Which crystal, of 8 elemental crystals, reaches an elastic constant C11 of 469.21 GPa, within 9.00 GPa? Candidates are calculated singly with vdW-DF2 in SIESTA. Each candidate's mean nearest-neighbour distance is already known from earlier calculations, as listed below.

| candidate | mean nearest-neighbour distance (Å) |
|---|---|
| Li (fcc) | 3.00 |
| Ta (bcc) | 2.92 |
| Si (diamond) | 2.41 |
| Mg (hcp) | 3.18 |
| Sr (bcc) | 4.05 |
| W (bcc) | 2.80 |
| Sr (fcc) | 4.14 |
| Mg (bcc) | 3.09 |

Earlier results for elemental crystals show that those with a larger mean nearest-neighbour distance mostly have a lower elastic constant C11. This guides the choice of candidate.

The search starts with Li, which gives 17.09 GPa.

Too low. Next comes W, with a smaller mean nearest-neighbour distance of 2.80 Å. Result: 469.45 GPa.

This crystal meets the target of 469.21 GPa, and the search ends after two runs.